**Which strain along [1-100] under uniaxial stress gives the target density in Co3NiSi4 (R3)**

Which strain along [1-100] under uniaxial stress gives Co3NiSi4 (R3) a density of 6.61 g/cm³, within 0.01 g/cm³? This is found by calculation, with SevenNet-0 in SevenNet. No setting other than -3, -1.5, 0, +1.5 and +3 % can be run.

Starting at 0 %, the value comes out at 6.55 g/cm³.
-3 % is tried next because the value so far is too low and stretching a crystal usually lowers its density. The result is 6.61 g/cm³.
The result is within the tolerance. The search is complete after two runs.